Tuning the density of ZnAlAsS (R3m) by biaxial strain in the (10-10) plane

This section asks which biaxial strain in the (10-10) plane gives ZnAlAsS (R3m) a density of 3.788 g/cm³, within 0.007 g/cm³, and answers it with PBEsol calculations in the unnamed plane-wave code. Calculations can be done at 0, +1, +2 and +3 % and at no other setting.

The first value, obtained at 0 %, is 3.930 g/cm³. It is known that stretching a crystal usually lowers its density. With the current value too high, the search continues at +2 %, which yields 3.833 g/cm³. By a linear estimate from the last two runs, the target lies at about +2.9 %. The next run is at +3 %, the nearest available setting, and gives 3.784 g/cm³. The result lies close enough to 3.788 g/cm³, so the search stops after three runs.